Among 11 crystals that contain niobium, one is sought whose effective electron mass lies within 0.100 mₑ of 1.357 mₑ. The effective electron mass is obtained candidate by candidate from PBEsol calculations in CP2K. Before these calculations, the structures were relaxed with r2SCAN. The band gap of each candidate is known from earlier calculations and is listed below.

| candidate | structure | band gap (eV) |
|---|---|---|
| Li7NbO6 | R3 | 3.839 |
| RbKNb2O6 | R3m | 2.433 |
| YTaNbInO8 | P2 | 3.313 |
| Ca2ScNbO6 | P4/mmm | 1.350 |
| TaNbH2O6 | R3 | 2.370 |
| Hf2NbAlO8 | I-4 | 2.988 |
| K2TaNbO6 | R3m | 2.128 |
| Y2TaNbO8 | C2 | 3.661 |
| YTaNbAlO8 | P2 | 3.388 |
| KLiNb2O6 | R3m | 2.531 |
| Lu2TaNbO8 | P2 | 3.500 |

Among crystals that contain niobium, a larger band gap has mostly gone with a larger effective electron mass in earlier results, and the choice is guided by this.

The first candidate is YTaNbInO8, with an effective electron mass of 1.771 mₑ. The value lies above the target, so Hf2NbAlO8, whose band gap of 2.988 eV is smaller, is calculated next, giving 1.419 mₑ. This crystal meets the target within the tolerance and is the one sought, found after two runs.